**Pressure needed for a given mean nearest-neighbour distance in Ge (diamond)**

The mean nearest-neighbour distance of Ge (diamond) is to be brought to 2.433 Å, within 0.001 Å, by varying the pressure. Each run is a PBEsol calculation in Quantum ESPRESSO. The accessible settings are limited to 0, 0.5, 1 and 2 GPa.

The first run, at 0.5 GPa, gives 2.450 Å.

The result so far is too high. As pressure usually brings the atoms closer together, the search moves to 2 GPa, which yields 2.433 Å. That is within the tolerance. The search stops here, after two runs.